## Finding the strain along [11-20] under uniaxial stress that gives Ga3InSe4 (P3m1) a chosen minimum direct gap

The aim here is to find the strain along [11-20] under uniaxial stress that gives Ga3InSe4 (P3m1) a minimum direct gap of 0.431 eV, within 0.010 eV. All runs use PBE+D3(BJ), in GPAW. The calculations cover only the settings -1.5, -0.75, 0, +0.75 and +1.5 %.

The search starts at -1.5 %. This gives 0.676 eV.
Too high a result at the end of the range leaves only one direction open. The first run gave such a result. The next run therefore uses -0.75 %. It yields 0.617 eV.
A straight line through the last two runs reaches the target at about +1.61 %. The nearest setting available is +1.5 %. It gives 0.433 eV.
This lies close enough to the target of 0.431 eV. The search stops after three runs.